## Search among crystals of space group Immm that contain nitrogen by density

Using VASP and r2SCAN, the density of 12 crystals of space group Immm that contain nitrogen is calculated one candidate at a time until a value of 9.5 g/cm³ within 0.3 g/cm³ is found.

The table below lists the known mean atomic mass of each candidate.

```
candidate    mean atomic mass (u)
YSc2In2N5                    47.8
ScGa2N3                      37.7
Al2GaN3                      27.6
Hf3Ti3Cr2N8                  55.9
Zr2Hf3N5                     78.8
Zr2HfN3                      67.2
Sc2AlN3                      26.5
YSc4N5                       33.9
ScAl2N3                      23.5
Zr2Hf2TiN5                   65.7
Hf3AlN2                      98.4
ScIn2N3                      52.8
```

A trend is known from earlier results for crystals of space group Immm that contain nitrogen: a higher mean atomic mass mostly goes with a higher density. It is applied here to guide the choice. For Hf3AlN2, the first candidate, a density of 11.1 g/cm³ is obtained. With the result too high, Zr2Hf3N5 is calculated next, as its mean atomic mass of 78.8 u is lower. The value obtained is 11.2 g/cm³. A step away from the target is seen for Zr2Hf3N5, against the rule of thumb. The mean atomic mass is thus not all that matters. The search is resumed. As the last value lies above the target, Zr2HfN3, with a lower mean atomic mass of 67.2 u, follows. It yields 9.4 g/cm³. This is the crystal that was looked for. The search is concluded after three runs.